## A target density: choosing among crystals that contain nitrogen

The task: among 13 crystals that contain nitrogen, find one with a density of 1.826 g/cm³, within 0.300 g/cm³. Each candidate takes a PBEsol calculation in the unnamed code, run one after another.

The mean atomic mass of every candidate is already known:

| candidate | mean atomic mass (u) |
|---|---|
| Hf2Si3N5 (I4/mmm) | 51.1 |
| AlIn3As3N (P3m1) | 76.3 |
| GaIn2B5N8 (Pm) | 29.1 |
| Nb3CrN4 (C2/m) | 48.3 |
| TiRuMo2N4 (P3m1) | 49.6 |
| Y3Al2GaIn2N8 (Cm) | 45.8 |
| Hf2Ta3NbN6 (P-6m2) | 89.7 |
| TiMoCN (P4mm) | 42.5 |
| MnN (I4/mmm) | 34.5 |
| Hf2NbN3 (P-3m1) | 82.0 |
| ZrHf3W2N6 (R3) | 89.9 |
| TaNb3C2N2 (I4/mmm) | 64.0 |
| KCSN (Pbcm) | 24.3 |

In earlier results for crystals that contain nitrogen, the density mostly rises with the mean atomic mass, so a higher mean atomic mass points to a higher density. This guides our choice.

First comes Hf2Ta3NbN6: 13.893 g/cm³. This lies above the target. A crystal with a lower mean atomic mass comes next, namely KCSN (24.3 u), and the result is 1.966 g/cm³. This is the crystal we were looking for.